## Strain along [100] under uniaxial stress and the density of BaZr2PbO6 (P4/mmm)

At which strain along [100] under uniaxial stress does the density of BaZr2PbO6 (P4/mmm) reach 7.07 g/cm³, within 0.01 g/cm³? Calculations with r2SCAN in VASP 6.6.1 answer this question. At present, runs can be set up at -2, -1, 0, +1 and +2 % only.

Starting at +1 %, the calculation yields 7.02 g/cm³. It is known that stretching a crystal usually lowers its density. As the current value is too low, the next setting is −1 %, and it gives 7.10 g/cm³. A straight line through the last two runs reaches the target at about −0.3 %. The nearest available setting is 0 %, which gives 7.06 g/cm³. This lies within the tolerance, and the search ends here.